Finding the isotropic strain that gives HgTe (zinc blende) a wanted energy above the undeformed crystal

This section searches for the isotropic strain that brings the energy above the undeformed crystal of HgTe (zinc blende) to 41 meV/atom, within 2 meV/atom. All runs use r2SCAN in the unnamed code. We can only run the calculations at -3, -2.5, -2, -1.5, -1 and −0.5 %.

The first run, at −2.5 %, gives 28 meV/atom. So far the result is too low. We know that the energy rises as the crystal is deformed further. This points to −3 %, which yields 41 meV/atom. The result falls within the tolerance, so no further run is needed.